The question addressed here is which of 11 crystals of space group C2 that contain oxygen has a maximum zone-centre phonon frequency without LO shift of 1021 cm⁻¹, within 10 cm⁻¹. The maximum zone-centre phonon frequency without LO shift is calculated with PET-OMat-S in UPET 0.3.1, one candidate at a time. The known mean atomic masses of the candidates are listed in the table below.

\begin{tabular}{lr}
\hline
candidate & mean atomic mass (u) \\
\hline
HfAg2WO6 & 67.4 \\
HfV2O6 & 41.8 \\
Zr2HfO6 & 50.8 \\
V2AuRuO7 & 46.5 \\
HfSiGe2O8 & 40.0 \\
V2MnAuO7 & 42.3 \\
WSiGe2O8 & 40.4 \\
Si2GeO6 & 25.0 \\
Si2GeSnO8 & 31.3 \\
V2FeAuO7 & 42.4 \\
Na2HfWO6 & 50.4 \\
\hline
\end{tabular}

Earlier results for crystals of space group C2 that contain oxygen show that those with a higher mean atomic mass mostly have a lower maximum zone-centre phonon frequency without LO shift. This guides the choice of candidates.

1. The first crystal calculated is Zr2HfO6, with the result 929 cm⁻¹.
2. Since the value is too low, a candidate with a lower mean atomic mass follows, namely V2FeAuO7 with 42.4 u. The calculation gives 860 cm⁻¹.
3. Contrary to expectation from the rule of thumb, the result for V2FeAuO7 moved away from the target. The mean atomic mass is thus only a partial guide, and the search goes on. With the value too low, Si2GeO6 is chosen next for its lower mean atomic mass of 25.0 u. Its result is 1094 cm⁻¹.
4. A straight line through the last two results puts the target at a mean atomic mass of about 30.4 u. Of the remaining candidates, Si2GeSnO8 comes nearest (31.3 u), and it gives 1060 cm⁻¹.
5. A straight line through the last two results puts the target at a mean atomic mass of about 38.5 u. HfSiGe2O8 comes nearest among those left, at 40.0 u. It gives 1025 cm⁻¹.

The search is complete, since this crystal meets the target, 1021 cm⁻¹.